**Selecting one of the crystals that contain beryllium by its density**

The aim was to find, among 13 crystals that contain beryllium, a crystal whose density is 3.27 g/cm³ to within 0.30 g/cm³. Each candidate was calculated separately using PBEsol in VASP. Each candidate's mean atomic mass, which was available beforehand, is given below.

```
candidate,mean atomic mass (u)
BeAg2SnSe4 (I-42m),82.4
BeCuN (P2_1/c),28.9
Be3B2O6 (P4_2/mnm),13.2
Be2PtRu (P4/mmm),78.5
Be3PbO4 (P-62c),37.3
Zn3BeSeS3 (R3m),47.5
BeHg3O4 (I-42m),84.3
BeO (P4_2/mnm),12.5
BeTe3 (P-42_1m),98.0
MgBeO2 (P3m1),16.3
Be5CdTe6 (P31m),76.9
BeFeCo2 (P4/mmm),45.7
KBe2BO3F2 (R-3c),17.1
```

The choice of the next candidate is guided by earlier results for crystals that contain beryllium, in which a higher mean atomic mass mostly coincided with a higher density.

1. The calculation for Zn3BeSeS3, the first candidate, gives 4.21 g/cm³.
2. The value is too high. Moving to a lower mean atomic mass, the next candidate was Be3PbO4, with 37.3 u, and it gave 6.03 g/cm³.
3. This result for Be3PbO4 runs against the expected trend, so the mean atomic mass cannot be relied on entirely. Since the result is above the target, I chose a crystal with a lower mean atomic mass, namely Be3B2O6 (13.2 u), which gave 3.16 g/cm³.

This is the crystal in question, and the search ends after three runs.